## The share of Mg replaced by Al required for a set mean nearest-neighbour distance in Mg (hcp)

The task is to determine the share of Mg replaced by Al that brings the mean nearest-neighbour distance of Mg (hcp) to 2.94 Å, allowing a deviation of 0.02 Å. Each run is a MACE-MPA-0 calculation in MACE 0.3.16. Consider only 0, 37.5, 50, 87.5 and 100 %, since runs at any other setting are not possible here.

The run at 0 % returns 3.18 Å.

At the outermost setting the value is too high. The remaining candidates all lie on one side, and the next is 50 %. This run gives 2.95 Å. This lies within the tolerance, and the search ends.